The aim is to find the biaxial strain in the (001) plane giving In2SeS2 (Cc) a mean nearest-neighbour distance of 2.578 Å, accurate to 0.002 Å. Each run is a PET-MAD-S 1.6 calculation in UPET 0.3.1. The set of possible runs is fixed: -4.5, -3, -1.5 and 0 %.

We start at -4.5 %, which gives 2.534 Å. So far the result is too low, and we know that stretching a crystal usually moves its atoms apart. That points to -1.5 % as the next setting. It gives 2.562 Å. Drawing a straight line through the last two results puts the target at roughly +0.2 %. We therefore run at 0 %, the closest setting available, and get 2.578 Å. This meets the target of 2.578 Å within the tolerance, so no further runs are needed.